For TiAg (P4/nmm), which share of Ag replaced by In brings the density of states near the Fermi level to 0.546 states/eV per atom, within 0.005 states/eV per atom? Each trial is an r2SCAN calculation in VASP. The available settings are 0, 6.25, 12.5 and 25 %. There are no runs at any other setting.

First run, at 25 %: 0.604 states/eV per atom.

We started at one end of the settings and landed too high. So the search continues on the only side left, with 6.25 %, giving 0.511 states/eV per atom.

Draw a straight line through the last two points: it hits the target near 13.3 %. We take 12.5 %, the closest setting, and get 0.543 states/eV per atom.

At 12.5 % the result is 0.543 states/eV per atom, within the tolerance. Done after three runs.